The aim is to find, among 10 crystals of space group P3m1 that contain nitrogen, one with a band gap of 0.4 eV (tolerance 0.1 eV). Each candidate is calculated in turn with LDA in CP2K. These calculations use structures relaxed with PBE.

Candidates and their mean atomic mass, known beforehand:

```
candidate  mean atomic mass (u)
AlGaBN3                    24.9
Ga3InN4                    47.5
Al2Ga2PN3                  33.3
AlGaInN3                   42.3
Al2GaN3                    27.6
Al7GaN8                    23.2
YAlGa4N6                   39.9
YAlN2                      36.0
GaAl3N4                    25.8
MgSiN2                     20.1
```

Following earlier results for crystals of space group P3m1 that contain nitrogen, in which a higher mean atomic mass mostly came with a smaller band gap, the choice is made accordingly.

For Al7GaN8, the first candidate, the result is 3.4 eV. Since the value is too high, we pick Ga3InN4 with its higher mean atomic mass (47.5 u) and obtain 0.4 eV. That matches 0.4 eV within tolerance, and this crystal is the one looked for, found after two runs.